We run SIESTA with PBE on ZnPdO2 (Pmna) and change the biaxial strain in the (010) plane until the mean nearest-neighbour distance lands on 2.0331 Å, within 0.0010 Å. We can only run calculations at -2, -1, 0, +1 and +2 %, so those are the settings we have to work with.

We begin with -1 %, which gives 2.0302 Å. Right now we are too low. Here the physics helps: stretching a crystal usually moves its atoms apart. That points us to +1 %, which gives 2.0410 Å. The linear estimate from the last two runs puts the target at about -0.5 %. So we go to 0 %, the nearest setting we have, which gives 2.0356 Å. The results for the neighbouring settings -1 % and 0 % straddle 2.0331 Å, but neither comes within the tolerance. 0 % is the closer of the two and gives 2.0356 Å. Joining the two results with a straight line, we reach 2.0331 Å at about -0.5 %.